**Search over thickness of a hydrogen-capped film with (010) faces for a chosen minimum direct gap of SiGe (Ama2)**

PBEsol calculations in Quantum ESPRESSO 7.5 are used to find the thickness of a hydrogen-capped film with (010) faces at which SiGe (Ama2) has a minimum direct gap of 0.686 eV, to within 0.050 eV. Only the settings 5.5, 11.1, 16.6 and 22.2 Å are open for runs.

First run at 22.2 Å: 0.565 eV. With the first run at one end of the range and its value too low, there is only one direction left to search. 11.1 Å comes next and yields 0.993 eV. The results at 11.1 Å and 22.2 Å lie on either side of the target. 16.6 Å lies between them and gives 0.698 eV. This meets the target within the tolerance, and no further runs are needed.